The maximum zone-centre phonon frequency without LO shift of ZnTe (wurtzite) as a function of pressure: work so far

We want to find the pressure at which the maximum zone-centre phonon frequency without LO shift of ZnTe (wurtzite) comes to 199.6 cm⁻¹, to within 1.0 cm⁻¹, using PBEsol calculations in VASP. The available settings are 0, 1.5, 3 and 4.5 GPa, and any answer must come from this list.

The first run, at 0 GPa, gives 184.3 cm⁻¹. The first run already used the setting at the end of the range, and its value came out too low. Only settings on one side remain, so the next run used 1.5 GPa, which gave 191.7 cm⁻¹. A straight line through the last two runs reaches the target at about 3.1 GPa. The nearest setting available is 3 GPa, and it gives 199.2 cm⁻¹. That meets the target of 199.6 cm⁻¹ within the tolerance, which ends the search after three runs.